Which of 13 crystals that contain lanthanum has a density of 3.33 g/cm³, within 0.20 g/cm³? We calculate the density one candidate at a time with MACE-MPA-0 in MACE 0.3.16.

The candidates and their known mean atomic mass are listed below.

```
candidate,structure,mean atomic mass (u)
NaLaBiI,P4/mmm,124.44
La2ScTaO7,Cmmm,55.97
LaYAu2O4,P-3m1,85.72
La2FeBiO6,R-3,63.86
LaAu2,Imma,177.62
LaYH2O2,P4/nmm,43.64
La5YO9,P3m1,61.83
LaTaGe2O6,P4/mmm,56.11
KLaC2O6,C2/m,29.80
LaYCu2Te2O2,P4mm,80.26
La2AlCoO6,P4/mmm,45.97
La2YAl3O9,P4/mmm,39.44
Ca2LaPC,P4mm,52.41
```

Since earlier results for crystals that contain lanthanum show a higher mean atomic mass mostly accompanying a higher density, the search among them relied on this tendency.

1. The first calculation, for La2ScTaO7, yields 6.41 g/cm³.
2. The result is above the target, so KLaC2O6, with a lower mean atomic mass of 29.80 u, is calculated next and gives 3.34 g/cm³.

This is the crystal that was sought, and the search ends here.